**Solving for biaxial strain in the (11-20) plane at a prescribed mean nearest-neighbour distance of Zn6Cd2Se3S5 (P3m1)**

The biaxial strain in the (11-20) plane is sought at which the mean nearest-neighbour distance of Zn6Cd2Se3S5 (P3m1) comes to 2.3926 Å, within 0.0007 Å. The mean nearest-neighbour distance is calculated with PBEsol in VASP. Only the settings 0, +0.5, +1 and +1.5 % are available for calculation.

The first run is at 0 % and gives 2.3772 Å. The value so far is too low. Since stretching a crystal usually moves its atoms apart, the next setting is +1 %, on the side this indicates. It gives 2.3869 Å.

By a straight line through the last two points, the target lies at about +1.59 %. Next run at +1.5 %, the nearest possible setting, gives 2.3921 Å. The result lies within the tolerance around the target 2.3926 Å. The search stops after three runs.